# A search among crystals that contain nickel for a crystal with a given maximum zone-centre phonon frequency without LO shift

This search looks among 12 crystals that contain nickel for one whose maximum zone-centre phonon frequency without LO shift is 375.84 cm⁻¹ within 8.00 cm⁻¹, calculating candidates one by one with MACE-MPA-0 in MACE 0.3.16.

The table below gives the mean nearest-neighbour distance of each candidate, taken from earlier calculations.

\begin{tabular}{lr}
\hline
candidate & mean nearest-neighbour distance (Å) \\
\hline
Ca2NiWO6 (I4/m) & 2.05 \\
NiIrSiGe (Pmc2\_1) & 2.37 \\
Co2NiIrSi8 (C2/m) & 2.33 \\
NiGe (CsCl type) & 2.58 \\
Mn2FeNi12Pt (Pmmm) & 2.51 \\
MnFeNi3Pd3 (P4mm) & 2.56 \\
NiRuSiGe (Pm) & 2.39 \\
Co2NiPd (Cmmm) & 2.56 \\
FeNi6Sn (P4/mmm) & 2.52 \\
NiPd5SiGe2 (Pm) & 2.46 \\
ScZn2Ni (Heusler) & 2.68 \\
Zn4CdNiAu2 (R-3m) & 2.61 \\
\hline
\end{tabular}

Earlier results for crystals that contain nickel show that those with a larger mean nearest-neighbour distance mostly have a lower maximum zone-centre phonon frequency without LO shift, and this guided the choice of candidates.

We begin with Zn4CdNiAu2, which gives 174.61 cm⁻¹. Since the result lies below the target, we turn to a crystal with a smaller mean nearest-neighbour distance, namely NiRuSiGe (2.39 Å), which yields 350.87 cm⁻¹. A linear estimate from the last two results places the target near a mean nearest-neighbour distance of 2.36 Å, so we take NiIrSiGe, the closest remaining candidate at 2.37 Å, which yields 373.20 cm⁻¹. Since this result lies within the tolerance, the crystal is the one sought, and no further candidates were needed.